Our goal: tune the biaxial strain in the (10-10) plane until the volume per atom of CuAuSn2 (P-3m1) comes to 21.21 Å³, to within 0.02 Å³. Each run is a PBE calculation done in VASP 6.6.1. The list of possible settings is short: -2.4, -1.6, -0.8 and 0 %. Nothing outside that list can be run.

We begin at 0 %, which gives 21.45 Å³.

Here the physics tells us where to go: stretching a crystal usually gives it more volume. Our value is too high, so we step to -1.6 % and get 21.20 Å³. This result is close enough to the target of 21.21 Å³, which ends the search.